**Tuning the effective electron mass of BaSrTi2O6 (Imm2) by biaxial strain in the (010) plane**

We search for the biaxial strain in the (010) plane at which the effective electron mass of BaSrTi2O6 (Imm2) reaches 0.836 mₑ within 0.010 mₑ, computing each run with PBE in Quantum ESPRESSO. Runs are possible only at 0, +1.2, +2.4 and +3.6 %, and the search therefore stays within this set.

We start at +3.6 % and obtain 0.985 mₑ.

The first run uses the outermost setting and returns a value that is too high, so every remaining candidate lies on one side of it. The next run uses +1.2 % and gives 0.831 mₑ.

The result meets the target of 0.836 mₑ within the tolerance, so the search stops here.

The runs bracket 0.836 mₑ, and interpolation places it at approximately +1.28 %.